Adjusting the strain along [010] under uniaxial stress to reach a wanted transverse strain in Li3FeN2 (Ibam)

Exercise: find the strain along [010] under uniaxial stress for which the transverse strain of Li3FeN2 (Ibam) equals 0.258 % to within 0.020 %. We use PET-OMat-S, as implemented in UPET. Runs are possible only at the settings -2.4, -1.2, +1.2 and +2.4 %.

Step 1: run at +1.2 %. The value is -0.123 %.

We have a value that is too low. It is known that a crystal that is stretched in one direction usually shrinks across it. That points the search toward -1.2 %. With -1.2 % we obtain 0.132 %.

From the last two points, a straight line predicts the target at roughly -2.4 %. We choose -2.4 %, which is closest. The result is 0.270 %.

The result agrees with the target 0.258 % within the tolerance. We stop after three runs.